We seek the pressure for which the lattice parameter a of Cu3AsP (P-6m2) equals 3.760 Å within 0.005 Å. The calculations are done with PBEsol using GPAW. Only the settings 0, 2, 4 and 8 GPa were available for the runs.

Run one is at 0 GPa, with a result of 3.802 Å.

The result so far is too high. It is known that pressure usually shortens the lattice parameters. The next run therefore uses 4 GPa. It gives 3.749 Å.

The runs at 0 GPa and 4 GPa lie on opposite sides of the target. The next setting, 2 GPa, lies between them. It yields 3.774 Å.

The target of 3.760 Å is not reached within the tolerance by any available setting. It lies between the results of the neighbouring settings 2 GPa and 4 GPa. The nearer result is 3.749 Å, obtained with 4 GPa. A linear estimate places the target at about 3.1 GPa.